### Locating a prescribed electron affinity within films with (11-20) faces

This section searches 11 films with (11-20) faces for an electron affinity of 3.066 eV, with a tolerance of 0.080 eV. The calculations use rSCAN in VASP and proceed candidate by candidate. A separate relaxation with r2SCAN supplied the crystal structures.

Previous calculations supply the band gap for all candidates. They are listed below.

```
candidate	crystal structure	film	band gap (eV)
AlBN2(11-20)	R3m	5.7 Å	3.12
B2PN(11-20)	R3m	8.6 Å	0.58
Mg3Se2S(11-20)	P3m1	6.2 Å	3.19
Al4GaSb2As3(11-20)	R3m	8.3 Å	1.18
YTeCl(11-20)	P6_3mc	8.5 Å	2.13
ScAlN2(11-20)	R3m	8.2 Å	2.18
NaBiS2(11-20)	R-3m	12.2 Å	2.00
Al3AsPN(11-20)	P3m1	7.3 Å	1.68
GaInP2(11-20)	R3m	8.0 Å	1.62
Ca2BrN(11-20)	R-3m	7.3 Å	1.49
HgCdTe2(11-20)	P3m1	4.6 Å	2.18
```

Among films with (11-20) faces, a larger band gap has in earlier results mostly gone together with a smaller electron affinity. The search draws on this tendency.

Starting with Al3AsPN(11-20), we obtain 3.888 eV.

Since the value is too high, the next candidate should have a larger band gap. For ScAlN2(11-20) (2.18 eV), the result is 2.174 eV.

Through the two latest results we draw a straight line, which meets the target near a band gap of 1.92 eV. We take NaBiS2(11-20), with 2.00 eV, and obtain 3.026 eV.

The result falls within the tolerance around the target. This crystal is therefore the one looked for, found after three runs.